Setting the volume per atom of NaNbO3 (R3m) by adjusting the biaxial strain in the (0001) plane

The question here is at which biaxial strain in the (0001) plane the volume per atom of NaNbO3 (R3m) reaches 12.652 Å³, to within 0.020 Å³. We answer it with PBE+D3(BJ)-ATM+SOC calculations in the unnamed code. Any answer must be taken from the settings that can actually be run, which are -1.5, -0.75, 0, +0.75 and +1.5 %.

Starting at 0 %, the result is 12.543 Å³. So far the result is too low, and we know that stretching a crystal usually gives it more volume. That points to +0.75 % as the next setting. It gives 12.649 Å³. This meets the target of 12.652 Å³ within the tolerance, so no further runs are needed.